The question is this. At which thickness of a film with (101) faces does the surface energy of VSb2 (I4/mcm) reach 0.710 J/m², within 0.005 J/m²? Calculations with PET-OMat-S in UPET will answer it. Only the settings 4.2, 6.3, 8.4 and 10.5 Å can be computed. Values between them are not available.

The search starts at 8.4 Å, which gives 0.674 J/m². The value is below the target. The direction to move is not yet known, so we try 6.3 Å. The result is 0.712 J/m². This is within the tolerance. No further run is needed.